# Target maximum gap near the Fermi level among point defects in crystals that contain germanium

The search covers 10 point defects in crystals that contain germanium, with a target maximum gap near the Fermi level of 0.74 eV and a tolerance of 0.08 eV. The maximum gap near the Fermi level of one candidate at a time is calculated with PBEsol in GPAW 26.7.0.

The table lists the distance to the site's neighbours of the candidates, as obtained in earlier calculations.

| candidate | crystal structure | defect | mean distance to neighbours (Å) |
|---|---|---|---|
| SiGe3Sn2N8 | Cm | Sb-doped, cell of 28 atoms | 2.094 |
| Ge6Te3SeS2 | P1 | P-doped, cell of 24 atoms | 2.519 |
| BeGeP2 | I-42d | Al-doped, cell of 32 atoms | 2.334 |
| Si3Ge5 | P3m1 | Sb-doped, cell of 32 atoms | 2.617 |
| ScGe2SbSe5 | – | 5% Bi, sheet | 2.851 |
| Ge3N4 | P6_3/m | Si-doped, cell of 28 atoms | 1.756 |
| GeTe | R3m | As-doped, +1.6% biaxial strain in the (0001) plane, cell of 32 atoms | 2.808 |
| Si2GeSnO8 | Immm | 16.7% Al | 1.912 |
| Li2GePbSe4 | I-4 | Sn-doped, cell of 32 atoms | 2.871 |
| Si5Ge | I-4m2 | B-doped, cell of 30 atoms | 2.084 |

As a guide, earlier data on point defects in crystals that contain germanium show that the maximum gap near the Fermi level is mostly smaller for those whose distance to the site's neighbours is larger.

The first candidate is Sb-doped Si3Ge5, with a calculated maximum gap near the Fermi level of 0.23 eV.

Since the value falls short of the target, a crystal with a smaller distance to the site's neighbours is chosen next. This is P-doped Ge6Te3SeS2, at 2.519 Å, which gives 0.30 eV.

Drawing a straight line through the two latest results gives a distance to the site's neighbours of roughly 1.903 Å. Among the candidates left, Si2GeSnO8 with 16.7% Al (1.912 Å) is closest and gives 2.49 eV.

Linear estimation from the last two results places the target near a distance to the site's neighbours of 2.397 Å. The closest remaining candidate is Al-doped BeGeP2, at 2.334 Å, which gives 0.80 eV.

This crystal therefore meets the criterion, and the search stops after four runs.